# Matching a set elastic constant C11 within a group of crystals with the hcp structure

Task: find which of 13 crystals with the hcp structure has an elastic constant C11 of 113.0 GPa within 20.0 GPa, calculating the elastic constant C11 with r2SCAN in VASP for one candidate at a time.

Each candidate's volume per atom, taken from earlier calculations, is listed below.

| candidate | volume per atom (Å³) |
|---|---|
| Fe | 9.9 |
| Re | 14.7 |
| Cu | 11.5 |
| Ru | 13.5 |
| Ni | 10.5 |
| Rh | 13.8 |
| Sc | 25.0 |
| Ir | 14.4 |
| Co | 10.6 |
| Al | 15.9 |
| Pd | 15.0 |
| Hf | 22.2 |
| Au | 17.6 |

Earlier results for crystals with the hcp structure show that those with a larger volume per atom mostly have a lower elastic constant C11. This guides the choice.

Re comes first and yields 648.0 GPa.

Too high, hence Sc, with volume per atom 25.0 Å³, which is larger. It gives 99.0 GPa.

This matches 113.0 GPa within the tolerance, so this crystal is the one looked for.